## Which biaxial strain in the (11-20) plane gives CdTe (wurtzite) the required volume per atom

We search for the biaxial strain in the (11-20) plane that brings the volume per atom of CdTe (wurtzite) to 35.374 Å³ within 0.070 Å³, using Stillinger-Weber in LAMMPS 22 Jul 2025. The setup permits calculations at 0, +1, +2 and +3 % and at no other settings.

The first run, at +3 %, gives 35.800 Å³. The current result is too high, and stretching a crystal usually gives it more volume. The search therefore tries +1 % next and obtains 34.880 Å³. A linear estimate from the last two results points to roughly +2.1 %, so the next run goes to +2 %, the closest available setting, and returns 35.336 Å³. The result lies within the tolerance, which ends the search after three runs.

The runs described above appear below in chronological order.

| strain (%) | volume per atom (Å³) |
|---|---|
| 3 | 35.800 |
| 1 | 34.880 |
| 2 | 35.336 |